# Which of the crystals that contain selenium has the wanted Debye temperature

Which of 10 crystals that contain selenium has a Debye temperature of 253.9 K, within 6.0 K? The Debye temperature is calculated with PET-MAD-S 1.6 in UPET, one candidate at a time.

From earlier calculations we know the volume per atom of each candidate. These values are collected below.

<table>
<tr><th>candidate</th><th>structure</th><th>volume per atom (Å³)</th></tr>
<tr><td>Na2Ag2TeSe</td><td>P4mm</td><td>23.75</td></tr>
<tr><td>NaBiTeSe</td><td>R3m</td><td>30.03</td></tr>
<tr><td>ZnHg2SeS2</td><td>Cm</td><td>24.78</td></tr>
<tr><td>In6Se7</td><td>P2_1/m</td><td>26.26</td></tr>
<tr><td>CsSbSe2</td><td>P2/c</td><td>39.97</td></tr>
<tr><td>TiZnCu2Se4</td><td>I-42m</td><td>21.95</td></tr>
<tr><td>Li2In2SeS3</td><td>C2</td><td>23.63</td></tr>
<tr><td>Cu2HgSiSe2S2</td><td>Fmm2</td><td>20.87</td></tr>
<tr><td>RbTe2Se6</td><td>R-3m</td><td>34.89</td></tr>
<tr><td>Ag3Bi2AsSe6</td><td>P-3m1</td><td>23.73</td></tr>
</table>

In crystals that contain selenium, as earlier results show, the Debye temperature is mostly lower where the volume per atom is larger. This points to which candidate to take. We begin with NaBiTeSe. Its Debye temperature comes out as 186.3 K. This is too low, so the next candidate should have a smaller volume per atom: TiZnCu2Se4, with 21.95 Å³. It gives 223.1 K. The result is below the target. We therefore turn to a crystal with a smaller volume per atom, namely Cu2HgSiSe2S2 (20.87 Å³), and obtain 258.0 K. This is the crystal we were looking for, so the search ends here.